This search looks for the biaxial strain in the (0001) plane that brings the density of BaSr2P2O8 (R-3m) to 4.543 g/cm³, to within 0.010 g/cm³, using PBE in Quantum ESPRESSO 7.5. Runs are available at 0, +1.5, +3 and +4.5 % and at no other settings.

At +3 %, the opening run comes out at 4.448 g/cm³.

So far the result is too low. Physics offers a guide here: stretching a crystal usually lowers its density. Following that hint, the next run uses 0 % and yields 4.636 g/cm³.

On a linear estimate, the target lies at about +1.5 %. The nearest setting that can be used is +1.5 %, and it gives 4.542 g/cm³.

This result is close enough to the target of 4.543 g/cm³, and the search stops.